### Data on LuAl3 (Cu3Au type): mean nearest-neighbour distance versus biaxial strain in the (001) plane

Calculations with r2SCAN in VASP 6.6.1 were used to determine at which biaxial strain in the (001) plane the mean nearest-neighbour distance of LuAl3 (Cu3Au type) comes to 2.9671 Å, within 0.0020 Å. Runs are available at -1, 0, +1 and +2 % and at no other settings, which means the setting in question can only be one of these.

The search begins at 0 %, where the result is 2.9505 Å.
It is known that stretching a crystal usually moves its atoms apart. With the current value too low, this pointed the search toward +1 %, and the run there gave 2.9579 Å.
A straight line through the last two runs reaches the target at about +2.2 %, so the nearest available setting, +2 %, is taken next and gives 2.9665 Å.
This satisfies the tolerance, and the search is complete.